Among 8 crystals of space group Pnma, one is sought whose band gap equals 3.071 eV to within 0.040 eV. Candidates are calculated one by one with GLLB-SC in GPAW 26.7.0. All structures had been relaxed with PBE+D3(BJ) before these calculations.

The table gives the known mean atomic mass for every candidate.

| candidate | mean atomic mass (u) |
|---|---|
| BiSI | 122.65 |
| BiSBr | 106.98 |
| BiSeCl | 107.80 |
| Sb2S3 | 67.94 |
| SbSI | 93.57 |
| BiSCl | 92.16 |
| Sb2Se3 | 96.09 |
| SbSBr | 77.91 |

In earlier results for crystals of space group Pnma, the mean atomic mass and the band gap mostly rise together: a higher mean atomic mass comes with a larger band gap. The search uses this.

Sb2S3 is calculated first and gives a band gap of 2.045 eV. Since the value is too low, the search moves to a higher mean atomic mass. Sb2Se3, with 96.09 u, gives 1.494 eV. The result for Sb2Se3 moved away from the target, against the rule of thumb. The mean atomic mass is evidently not all that counts. The search continues. To raise the value, a candidate with a higher mean atomic mass is taken: BiSeCl, at 107.80 u. The result is 2.959 eV. A value below the target calls for a higher mean atomic mass. The choice is BiSI, whose mean atomic mass is 122.65 u, and its result is 3.104 eV. The result matches the target of 3.071 eV within the tolerance. This crystal is the one looked for.